For PrMnCo (Ima2), the mean nearest-neighbour distance depends on the biaxial strain in the (001) plane. The aim is a mean nearest-neighbour distance of 2.66 Å, within 0.01 Å. We calculate it with PBE in VASP 6.6.1. Calculations are available only at the following settings: -2.4, -1.2, 0 and +2.4 %.

The search starts at +2.4 %, which gives 2.59 Å. The value from the first run is too low. That run used the outermost setting, so nothing lies further in that direction. We therefore turn to -1.2 %, and obtain 2.64 Å. A straight line through the last two runs reaches the target at about -2.6 %. The nearest available setting is -2.4 %. It gives 2.66 Å. This is within the tolerance. No further run is needed.

The table gives every run from the steps above. Rows follow the order of calculation.

```
strain (%),mean nearest-neighbour distance (Å)
2.4,2.59
-1.2,2.64
-2.4,2.66
```